Finding the biaxial strain in the (0001) plane that gives Ti6Si2B (P-62m) the wanted density

This page tracks a search: what biaxial strain in the (0001) plane brings the density of Ti6Si2B (P-62m) to 4.407 g/cm³, to within 0.006 g/cm³? The calculations use PBE in VASP. The workflow accepts only -0.8, 0, +0.8 and +1.6 % as settings, so the answer has to come from this list.

Starting at 0 %, we obtain 4.446 g/cm³. With the value too high, we turn to +1.6 %, because stretching a crystal usually lowers its density. This run gives 4.362 g/cm³. From the last two runs, a linear estimate gives about +0.74 %. The nearest setting we can use is +0.8 %, and it gives 4.404 g/cm³. This meets the target of 4.407 g/cm³ within the tolerance, which ends the search after three runs.

For reference, the next table shows each run from this page in the order in which it was made.

```
strain (%)	density (g/cm³)
0	4.446
1.6	4.362
0.8	4.404
```